This section looks among 12 films that contain cadmium for one whose work function lies within 0.09 eV of 2.75 eV. Each candidate was calculated in turn with PBE in the unnamed plane-wave code.

Earlier calculations provide the following values of the mean nearest-neighbour distance for the candidates.

| candidate | crystal structure | film | mean nearest-neighbour distance (Å) |
|---|---|---|---|
| MgCdO2(10-10) | R-3m | 4.5 Å | 2.02 |
| SrZn2CdO4(110) | – | 9 Å, Sr at the surface | 2.18 |
| ZrHf3CdPt(100) | – | 12 Å, Zr at the surface | 2.88 |
| Hf4CdPd(100) | C2/m | 17.8 Å | 2.95 |
| Cd3TeS2(11-20) | P-3m1 | 6.0 Å | 2.75 |
| Hf3TaCdPt(100) | – | 12 Å, Ta at the surface | 2.79 |
| Mn3CdTe4(10-10) | P-3m1 | 7.3 Å | 2.79 |
| CdCoCu4O6(100) | – | 8 Å, Cd at the surface | 1.93 |
| Hf3NbCdPt(100) | – | 12 Å, Nb at the surface | 2.78 |
| ZnCd3O4(010) | C2/m | 8.2 Å | 2.15 |
| Ba4CdHgSn2(10-10) | R-3m | 3.5 Å | 3.37 |
| Na2CdSi(110) | F-43m | 9.9 Å | 2.85 |

The choice was guided by earlier results for films that contain cadmium, in which a larger mean nearest-neighbour distance mostly came with a smaller work function.

A first calculation for CdCoCu4O6(100) gave 4.64 eV.

This is too high, so I turned to a crystal with a larger mean nearest-neighbour distance: Na2CdSi(110), whose mean nearest-neighbour distance is 2.85 Å. It gave 2.70 eV.

Its value matches the target of 2.75 eV within the tolerance, so this is the crystal I was looking for.